At which biaxial strain in the (0001) plane does the density of GaGe2SbTe5 (P3m1) come to 6.36 g/cm³, within 0.01 g/cm³? This is answered with calculations in VASP, using rev-vdW-DF2. Runs can be carried out at -1.6, -0.8, 0, +0.8 and +1.6 % and at no other settings.

At 0 %, the first run gives 6.33 g/cm³.
The last value was too low. It is known that stretching a crystal usually lowers its density. We therefore try -1.6 %. With this setting the result is 6.43 g/cm³.
The last two runs define a straight line. That line meets the target at about -0.48 %. The next run is at the nearest available setting, -0.8 %, and gives 6.38 g/cm³.
The search ends without a match. The target 6.36 g/cm³ falls between the results of the neighbouring settings -0.8 % and 0 %. Neither lies within the tolerance. The best of the two is -0.8 %, at 6.38 g/cm³. Interpolating linearly, the target would be reached near -0.48 %.